This entry determines the biaxial strain in the (100) plane at which the mean nearest-neighbour distance of LiAg7O4 (C2/m) reaches 1.9723 Å, within 0.0002 Å, using PBEsol calculations in VASP 6.6.1. Calculations are available only at the following settings: -1.5, 0, +1.5 and +3 %.

A first calculation at 0 % returns 1.9730 Å.

It is known that stretching a crystal usually moves its atoms apart. With the current value too high, the next run uses −1.5 % and yields 1.9719 Å.

The search ends without a match. The target of 1.9723 Å falls between the results for −1.5 % and 0 %, two neighbouring settings, and neither is within the tolerance. −1.5 % is closer, with 1.9719 Å, and a straight line between the results meets the target at about −1.0 %.